Target change in volume per atom search in gallium-doped crystals

Among 13 gallium-doped crystals, we look for a change in volume per atom of 0.6 %, to within 0.1 %, running MACE-MPA-0+D3(BJ) in MACE for one candidate after another.

From earlier calculations, each candidate has a known distance to the site's neighbours:

```json
[
  {"candidate": "TiGeC2", "crystal structure": "P6_3mc", "defect": "Ga-doped, cell of 32 atoms", "mean distance to neighbours (Å)": 2.05},
  {"candidate": "Zn6SeS5", "crystal structure": "P3m1", "defect": "Ga-doped, cell of 36 atoms", "mean distance to neighbours (Å)": 2.31},
  {"candidate": "CsCSN", "crystal structure": "Pnma", "defect": "Ga-doped, cell of 32 atoms", "mean distance to neighbours (Å)": 1.77},
  {"candidate": "WMo3S8", "crystal structure": "P-6m2", "defect": "Ga-doped, cell of 48 atoms", "mean distance to neighbours (Å)": 2.44},
  {"candidate": "MgSiAs2", "crystal structure": "I-42d", "defect": "Ga-doped, cell of 32 atoms", "mean distance to neighbours (Å)": 2.44},
  {"candidate": "ZnSiN2", "crystal structure": "R3m", "defect": "Ga-doped, cell of 28 atoms", "mean distance to neighbours (Å)": 1.93},
  {"candidate": "Zn2HgTe2Se", "crystal structure": "P3m1", "defect": "Ga-doped, cell of 24 atoms", "mean distance to neighbours (Å)": 2.64},
  {"candidate": "SiC", "crystal structure": "R3m", "defect": "Ga-doped, −1% biaxial strain in the (111) plane, cell of 32 atoms", "mean distance to neighbours (Å)": 1.99},
  {"candidate": "Cd4TeSeS2", "crystal structure": "P3m1", "defect": "Ga-doped, cell of 32 atoms", "mean distance to neighbours (Å)": 2.45},
  {"candidate": "CdCuAgSiTe4", "crystal structure": "I-4", "defect": "Ga-doped, cell of 40 atoms", "mean distance to neighbours (Å)": 2.73},
  {"candidate": "HfSnSe4", "crystal structure": "P-3m1", "defect": "Ga-doped, cell of 24 atoms", "mean distance to neighbours (Å)": 2.64},
  {"candidate": "Si2GeN4", "crystal structure": "Pm", "defect": "Ga-doped, cell of 28 atoms", "mean distance to neighbours (Å)": 1.86},
  {"candidate": "SiGeO4", "crystal structure": "I-4", "defect": "Ga-doped, cell of 30 atoms", "mean distance to neighbours (Å)": 1.84}
]
```

For gallium-doped crystals, a larger distance to the site's neighbours has mostly gone with a smaller change in volume per atom in earlier results. The choice is guided by that. Starting with Ga-doped Zn6SeS5 gives -0.2 %. Too low. Turning to a smaller distance to the site's neighbours, the next candidate is Ga-doped SiC (1.99 Å), which gives 0.6 %. Target reached: Ga-doped SiC gives 0.6 %, close enough to 0.6 %, after two runs in all.